The task is to pick from 10 crystals of three elements one whose mean nearest-neighbour distance is 2.071 Å, to within 0.040 Å. I run PBE calculations in VASP 6.6.1 for one candidate after another. For every candidate the mean atomic mass is known beforehand:

| candidate | mean atomic mass (u) |
|---|---|
| Ba3Cd2As4 (C2/m) | 104.06 |
| CaMgC4 (Cm) | 18.74 |
| Ga2InN3 (Cmc2_1) | 49.38 |
| MnRh2O4 (spinel) | 46.39 |
| Mo6SnPb (Pm-3) | 112.70 |
| Ta3VO8 (P2/m) | 60.15 |
| Ta2Si3Ge (P4mm) | 86.46 |
| CdHg2Se3 (P3m1) | 125.08 |
| In2PO5 (P-1) | 42.58 |
| Al5InN6 (P2/m) | 27.81 |

I choose using a trend from earlier results for crystals of three elements: where the mean atomic mass is higher, the mean nearest-neighbour distance is mostly larger as well. The first candidate is Ta2Si3Ge. Its mean nearest-neighbour distance is 2.709 Å. The result is above the target. Next I try Al5InN6, whose mean atomic mass is lower (27.81 u), and obtain 2.049 Å. That matches the target of 2.071 Å within the tolerance, so I stop here.